We want a volume per atom of 25.34 Å³ for Ga2In2SbP3 (Cm), within 0.09 Å³. The setting to change is the biaxial strain in the (010) plane. All runs are MACE-MPA-0 calculations in MACE. Only a fixed set of settings can be used. These are -3, -1.5, 0, +1.5 and +3 %.

Our first calculation is at 0 %. It yields 25.98 Å³.
So far the result is too high. Because stretching a crystal usually gives it more volume, the next setting is -1.5 %. It gives 25.54 Å³.
The step helped, but too little. A run further on, at -3 %, gives 25.10 Å³.
We end with the pair -3 % and -1.5 %. They are neighbours, and their results lie on either side of 25.34 Å³. Neither is within the tolerance. The closer one is -1.5 %, at 25.54 Å³. Along a straight line between the two results, the target would be reached at about -2.2 %.